Al2O3 (R-3c): lattice thermal conductivity at 300 K against strain along [1-100] under uniaxial stress

This section determines, by PBEsol calculations in VASP 6.6.1, the strain along [1-100] under uniaxial stress that brings the lattice thermal conductivity at 300 K of Al2O3 (R-3c) to 31 W/(m K) within 1 W/(m K). The set of permitted settings is restricted to -1.5, 0, +1.5 and +3 %.

Run 1: at 0 %, result 35 W/(m K). Since the result lies above the target and one run fixes no direction, a further run is made at −1.5 %. It yields 36 W/(m K). Wrong direction. Next run at +1.5 %, on the opposite side: 31 W/(m K). The deviation from 31 W/(m K) is within the tolerance. The search is complete after three runs.